The aim is to find the biaxial strain in the (001) plane that gives CsI (rock salt) a minimum direct gap of 4.51 eV, to within 0.01 eV. Runs with r2SCAN in VASP settle the question. Runs are available only at the following settings: -3, -1.5, 0, +1.5 and +3 %.

The first run, at 0 %, gives 4.46 eV.

Since the result lies below the target and one run says nothing about the trend, a second run is made at +1.5 %. It yields 4.39 eV.

A linear estimate from the last two runs points to about −1.1 %. The run is made at −1.5 %, the nearest available setting, and yields 4.51 eV.

That falls within the tolerance, which completes the search in three runs.